I look among 13 films that contain lanthanum for one with a density of states near the Fermi level of 0.33 states/eV per atom, within 0.04 states/eV per atom. Each candidate is calculated separately with PBE in Quantum ESPRESSO. Earlier calculations give the mean nearest-neighbour distance for each candidate, as listed here.

| candidate | crystal structure | film | mean nearest-neighbour distance (Å) |
|---|---|---|---|
| BaLaBi(010) | Imm2 | 7.8 Å | 3.48 |
| LaNiBN(001) | P4/nmm | 7.5 Å | 1.93 |
| LaAl3Au(100) | I4mm | 6.6 Å | 2.72 |
| La2BiO2(100) | I4/mmm | 4.1 Å | 2.52 |
| La2Au2SnAs(11-20) | P-6m2 | 7.0 Å | 2.82 |
| LaPd2Si2(100) | I4/mmm | 6.5 Å | 2.58 |
| Ca3La2Si10(11-20) | – | 10 Å, La at the surface | 2.62 |
| LaAu2Si2(100) | I4/mmm | 6.6 Å | 2.63 |
| La3Ga4Pd2(10-11) | – | 9 Å, Pd at the surface | 2.71 |
| LaCu2Ge2(100) | I4/mmm | 8.5 Å | 2.58 |
| La3Ga4Ag2(10-11) | – | 9 Å, Ag at the surface | 2.78 |
| LaC2(110) | I4/mmm | 14.0 Å | 1.75 |
| La9InSn2(111) | – | 9 Å, Sn at the surface | 3.43 |

For films that contain lanthanum, a larger mean nearest-neighbour distance has mostly gone with a higher density of states near the Fermi level in earlier results, and this guides my choice.

I start with LaPd2Si2(100). The calculation gives 0.91 states/eV per atom. I need a lower value, so I go to a crystal with a smaller mean nearest-neighbour distance. For LaC2(110), with 1.75 Å, I get 0.32 states/eV per atom. It matches the target of 0.33 states/eV per atom within the tolerance, so this is the crystal I was looking for.